# Finding the biaxial strain in the (001) plane that gives Ge2SiN4 (I-42d) a chosen volume per atom

Which biaxial strain in the (001) plane gives Ge2SiN4 (I-42d) a volume per atom of 10.60 Å³, within 0.01 Å³? We find out by calculation with PBEsol in VASP. Runs are available only at -1.5, -1, -0.5 and 0 %.

The search starts at −1.5 %, which gives 10.56 Å³.

At this point the value is too low. A known fact helps here: stretching a crystal usually gives it more volume. It points the search toward −0.5 %. The value for −0.5 % is 10.65 Å³.

Draw a straight line through the last two results. It meets the target near −1.06 %. We run the nearest setting, −1 %, and get 10.60 Å³.

This meets the target within the tolerance. The search took three runs.